Finding the pressure that gives TiNb3N4 (Pm-3m) a set change in volume per atom

Find, with PBEsol in Quantum ESPRESSO 7.5, the pressure that gives TiNb3N4 (Pm-3m) a change in volume per atom of -3.60 % within 0.30 %. The calculations can be run at 5, 10, 15 and 20 GPa and at no other setting.

The run at 10 GPa comes out at -2.84 %.

The value exceeds the target. A second run at 20 GPa, to find the direction, gives -5.31 %.

A linear estimate puts the target at about 13.1 GPa, so 15 GPa is next and gives -4.12 %.

Neither 10 GPa nor 15 GPa, adjacent settings whose results straddle -3.60 %, is within the tolerance. The nearer result is that of 15 GPa, -4.12 %, and interpolating between the two gives roughly 13.0 GPa.